The question here is which shear strain between [110] and [001] brings the phonon-limited hole mobility at 300 K of SiC (zinc blende) to 287 cm²/(V s) within 9 cm²/(V s). It is answered with r2SCAN calculations in VASP. The mobility also draws on other calculations: HSE06 bands from VASP, and GGA electron–phonon couplings from Quantum ESPRESSO. The choice is limited to 0, +0.75, +1.5 and +2.25 %, because runs were possible only at these settings.

Starting at 0 % gives a value of 174 cm²/(V s). With the first run at the limit of the range and its value too low, only the settings on the far side were left to try. +1.5 % came next and gave 293 cm²/(V s). The run at +1.5 % gives 293 cm²/(V s), which meets the target of 287 cm²/(V s). In total, two runs were needed.